# Reaching a chosen density in LaYO3 (P3m1) by adjusting the biaxial strain in the (0001) plane

Using SIESTA at the PBE level, we search for the biaxial strain in the (0001) plane that brings the density of LaYO3 (P3m1) to 5.93 g/cm³ within 0.01 g/cm³. The accessible settings are limited to -1.2, 0, +1.2 and +2.4 %.

Starting from 0 %, the result is 6.00 g/cm³. The value so far is too high. Since stretching a crystal usually lowers its density, the next run uses +2.4 % and gives 5.88 g/cm³. The linear estimate from the last two runs is about +1.4 %. At +1.2 %, nearest to it, the result is 5.93 g/cm³. Since this matches the target of 5.93 g/cm³ within the tolerance, no further runs are needed.